**Target effective electron mass among crystals of space group C2/m**

Which of 10 crystals of space group C2/m has an effective electron mass of 0.35 mₑ, within 0.01 mₑ? Candidates are calculated one at a time with LDA in CP2K.

Earlier calculations give the minimum direct gap of each candidate:

```
candidate	minimum direct gap (eV)
Mg5ZnSe6	1.100
ScGaO3	4.045
SiGe2SnO8	2.031
AlB2N3	3.157
ZrGe3O8	2.128
YAlN2	1.441
CaZnO2	3.066
Mg6ZnCdSe8	0.440
Sc6GaInN8	0.494
Y2ScGaN4	1.210
```

In earlier results on crystals of space group C2/m, minimum direct gaps and effective electron masses mostly rise together, a larger minimum direct gap going with a larger effective electron mass. The search relies on this. The first candidate is YAlN2, with an effective electron mass of 0.31 mₑ. The result lies below the target, so the search moves to a larger minimum direct gap. SiGe2SnO8, at 2.031 eV, gives 0.27 mₑ. For SiGe2SnO8, the result moved the wrong way despite its minimum direct gap, so the rule of thumb is not exact. The search goes on. To raise the result, ZrGe3O8 is tried, with a larger minimum direct gap of 2.128 eV. It gives 0.33 mₑ. Since the value is too low, the next candidate is CaZnO2, whose minimum direct gap is larger (3.066 eV). Result: 0.35 mₑ. This crystal is the one sought, and the search ends.